Calculations with MACE-MPA-0 in MACE were used to find the biaxial strain in the (0001) plane at which the volume per atom of Hf2Ti3CN4 (R3m) is 10.53 Å³, within 0.03 Å³. Only -3, -2, -1 and 0 % can be run, and nothing in between.

At −3 % the result is 10.19 Å³. The last value is too low, and stretching a crystal usually gives it more volume. The next setting is therefore −2 %, with a result of 10.32 Å³.

From a linear estimate the target lies at about −0.4 %, so next is 0 %, the closest available. It gives 10.59 Å³. With the target between the values at −2 % and 0 %, a run at −1 % gives 10.45 Å³. Neither −1 % nor 0 % gets within the tolerance, although the two are neighbours and their results enclose 10.53 Å³. Closest: 0 % (10.59 Å³). If the value varied linearly between them, the target would be reached at about −0.4 %.